The task is to find which of 12 films that contain niobium has a density of states near the Fermi level of 0.58 states/eV per atom, within 0.02 states/eV per atom. The density of states near the Fermi level is calculated for one candidate at a time with PBEsol in Quantum ESPRESSO 7.5. Earlier calculations give the mean nearest-neighbour distance of each candidate, listed below.

```
candidate       crystal structure    film  mean nearest-neighbour distance (Å)
NbMoAs2(10-10)              P-3m1  14.4 Å                               2.5159
Nb3Te4(0001)               P6_3/m   9.0 Å                               2.7229
TaNb3O8(100)                 Cmmm  10.4 Å                               1.9533
ZrNbP(001)                   Pnma   8.2 Å                               2.5620
NbGeSb(100)                P4/nmm   3.7 Å                               2.6508
TaNbP2(010)                  Pmm2  11.6 Å                               2.4663
TaNbB2(010)                  Amm2   8.2 Å                               2.0733
TiNbRu2(110)               P4/mmm   6.5 Å                               2.6218
Ta2NbRu3(110)              P4/mmm   8.6 Å                               2.6124
HfTiNbC3(110)                I4mm   4.5 Å                               2.1407
Ti2NbN3(10-10)              P-3m1  10.4 Å                               2.0220
Hf5NbN6(100)                 C2/m   9.5 Å                               2.1597
```

In films that contain niobium, the density of states near the Fermi level is mostly higher when the mean nearest-neighbour distance is larger, as earlier results show. The search uses this trend to pick candidates.

The first candidate is Ti2NbN3(10-10), with a density of states near the Fermi level of 0.44 states/eV per atom. Since the value is below the target, a crystal with a larger mean nearest-neighbour distance is chosen next. This is HfTiNbC3(110), at 2.1407 Å, and it gives 0.31 states/eV per atom. Against expectation, HfTiNbC3(110) moves the result away from the target. Since mean nearest-neighbour distance does not account for everything, the search proceeds. With the value too low, TaNbP2(010) follows, with a larger mean nearest-neighbour distance of 2.4663 Å. It yields 0.48 states/eV per atom. The linear estimate from the last two results is a mean nearest-neighbour distance of about 2.6578 Å. The closest remaining candidate is NbGeSb(100), with 2.6508 Å. It gives 1.04 states/eV per atom. A straight line through the last two results puts the target at a mean nearest-neighbour distance of about 2.4992 Å. Of the remaining candidates, NbMoAs2(10-10) comes nearest, at 2.5159 Å, and gives 0.53 states/eV per atom. From the last two results, a linear estimate puts the target at about 2.5291 Å in mean nearest-neighbour distance. Among those left, ZrNbP(001) is nearest at 2.5620 Å, and its result is 0.58 states/eV per atom. This crystal meets the target of 0.58 states/eV per atom, found after six runs.